For InAlN2 (P-4m2), what pressure gives a mean nearest-neighbour distance of 1.9682 Å within 0.0010 Å? Calculations with PBEsol, done in Quantum ESPRESSO, will tell us. Only a fixed set of settings is available for the runs, namely 0, 1.5, 3 and 6 GPa.

Our first calculation is at 0 GPa. The result is 1.9746 Å.

The result so far is too high. Since pressure usually brings the atoms closer together, the next setting should lie on the side that corrects this, so we ran 1.5 GPa, which gave 1.9686 Å. That is close enough to the target of 1.9682 Å, and no further runs were needed. In total the search took two runs.